**Finding the share of Te replaced by Se that gives ZnBe2CdTe4 (Cm) the wanted density**

This section looks for the share of Te replaced by Se that brings the density of ZnBe2CdTe4 (Cm) to 5.36 g/cm³ within 0.02 g/cm³. Each run is a PET-OMat-S calculation in UPET 0.3.1. The settings we are able to run are 0, 25, 50, 75 and 100 %, and no others.

The first setting is 50 %, which gives 5.17 g/cm³. Too low so far. To see which way the value moves, we try 25 % and get 5.29 g/cm³. A straight line through the last two runs reaches the target at about 10 %. The nearest setting available is 0 %, which gives 5.36 g/cm³. That falls within the tolerance, so the search is finished.